The search covers 10 crystals of space group Cc. The goal is a band gap within 0.10 eV of 3.67 eV, computed with SCAN in VASP 6.6.1 for one candidate after another. All structures were taken from an earlier relaxation with PBE.

Known values of mean atomic mass for all candidates:

| candidate | mean atomic mass (u) |
|---|---|
| SnO2 | 50.24 |
| NbGaBi | 123.87 |
| HfAu2S3 | 111.44 |
| BaSbCl | 98.18 |
| Au2PbS3 | 116.22 |
| AlAgSeS | 61.47 |
| Au2SnS3 | 101.47 |
| Ga2S3 | 47.13 |
| SiGeO4 | 27.45 |
| SnSiO4 | 35.13 |

Among crystals of space group Cc, a higher mean atomic mass has mostly gone with a smaller band gap in earlier results, and the search uses this.

1. For Au2SnS3, the first candidate, the calculated band gap is 1.39 eV.
2. The value is too low. Moving to a lower mean atomic mass, we take Ga2S3, whose mean atomic mass is 47.13 u, and obtain 1.96 eV.
3. To raise the value, the next choice has a lower mean atomic mass: SiGeO4, with 27.45 u, giving 4.72 eV.
4. A straight line through the two latest results reaches the target at a mean atomic mass near 34.94 u. SnSiO4 has the closest mean atomic mass of the remaining crystals, 35.13 u, and yields 3.30 eV.

The search is complete without a hit. Its guiding rule, applied to the results, places the mean atomic mass of the wanted crystal between 27.45 u and 35.13 u. All untried candidates fall outside this window. The closest value, 3.30 eV, was found for SnSiO4.